# Using pressure to adjust the volume per atom of GaBN2 (Aem2)

Calculations with r2SCAN+rVV10 in VASP are used to answer one question: at which pressure does GaBN2 (Aem2) reach a volume per atom of 10.54 Å³, within 0.05 Å³? Not every setting can be computed. The runs are limited to 0, 1, 2 and 4 GPa.

A first calculation at 1 GPa gives 10.41 Å³.

Here the result is too low. Since pressure lowers the volume per atom, we can tell where to look rather than guess. The next run uses 0 GPa, and it yields 10.65 Å³.

No setting gives a result within the tolerance. The target, 10.54 Å³, lies between the results for the neighbours 0 GPa and 1 GPa. The closer of these is 0 GPa, at 10.65 Å³. If we interpolate linearly, the target would be reached at about 0.5 GPa.